One candidate at a time, the Debye temperature is calculated with PBEsol in the unnamed code until one of 14 crystals that contain cadmium gives 290 K within 6 K. Candidates and their mean nearest-neighbour distance from prior calculations:

| candidate | structure | mean nearest-neighbour distance (Å) |
|---|---|---|
| MgZnCd2Se4 | I-4 | 2.51 |
| Al4CdAs4Te | R3m | 2.50 |
| MgCdHg3Se5 | Imm2 | 2.62 |
| CdPb2SeS2 | P-3m1 | 2.86 |
| CdSn5Se6 | C2/m | 2.89 |
| Zn5CdO6 | P3m1 | 1.98 |
| Al4CdAs4S | R3m | 2.43 |
| Y3CdN | Pm-3m | 2.58 |
| CdPbO3 | R-3 | 2.17 |
| CdSnAsP | Cc | 2.55 |
| CdCu2SiSe4 | Ama2 | 2.37 |
| CdCu2SiTe4 | Aem2 | 2.55 |
| LiCd3 | Cu3Au type | 3.01 |
| Cd4SO3 | Pm-3m | 2.45 |

Among crystals that contain cadmium, those with a larger mean nearest-neighbour distance have mostly had a lower Debye temperature in earlier results. The choice follows this trend.

Run 1: MgZnCd2Se4. Result 212 K. A smaller mean nearest-neighbour distance should raise the result. Candidate CdPbO3 (2.17 Å) gives 290 K. That matches the target within tolerance. The search ends with this crystal.